Finding the pressure that gives TiSiO4 (I4_1md) a target lattice parameter c

At which pressure does the lattice parameter c of TiSiO4 (I4_1md) reach 5.741 Å, within 0.001 Å? We answer this with PBE calculations in VASP 6.6.1. The available settings are 0, 1.5, 3, 4.5 and 6 GPa, and no others can be used for a run.

The first run, at 6 GPa, gives 5.729 Å. The current value is too low, and since pressure usually shortens the lattice parameters, we choose 3 GPa for the next run. It yields 5.741 Å. Since this lies within the tolerance, we stop here.